### Tuning the volume per atom of Co3Cu2 (Immm) by strain along [100] under uniaxial stress

The question addressed here is at which strain along [100] under uniaxial stress the volume per atom of Co3Cu2 (Immm) comes to 10.30 Å³ within 0.01 Å³. Calculations with LDA in VASP provide the answer. Calculations are available only at the settings -1.6, -0.8, 0, +0.8 and +1.6 %.

The opening run is made at 0 % and gives 10.36 Å³. Physical reasoning fixes the next step. The present value is too high, and stretching a crystal usually gives it more volume, so the search continues with -0.8 %, giving 10.33 Å³.

Following a straight line through the two latest results leads to about -1.60 %. The nearest setting, -1.6 %, produces 10.30 Å³. The target of 10.30 Å³ is thereby met within the tolerance, and the search ends after three runs.